**Selecting from crystals of space group P1 by band gap**

Task: among 12 crystals of space group P1, identify one whose band gap is 1.6 eV to within 0.1 eV. The band gap is obtained with PBEsol calculations in VASP, one crystal at a time.

The following table lists the formation energy for each candidate, taken from earlier calculations.

```
candidate     formation energy (eV/atom)
Al10Sb5As4P                      -0.2563
V2SbAsO8                         -1.9074
Sn4Se5S3                         -0.2819
YAl6GaIn4N12                     -0.8777
Si6Ge3Sn3N16                     -0.5804
TiSi2GeN4O2                      -1.4976
Sc3AlGa4O12                      -2.6779
ScTiInSiO7                       -2.8512
KNaLi6Pb2O8                      -1.5906
Te2Se7                           -0.0076
La9Pd5Pt                         -0.6626
Fe4SbAs3S4                       -0.5555
```

Earlier results suggest that, for crystals of space group P1, a higher formation energy usually comes with a smaller band gap, so we choose accordingly.

First, Te2Se7: 0.2 eV. Below target, so the next candidate has a lower formation energy. This is TiSi2GeN4O2, at -1.4976 eV/atom, giving 2.6 eV. From the last two results, a straight line places the target at about -0.8768 eV/atom in formation energy. We take YAl6GaIn4N12 (-0.8777 eV/atom) and obtain 1.6 eV. This crystal therefore meets the requirement, which ends the search.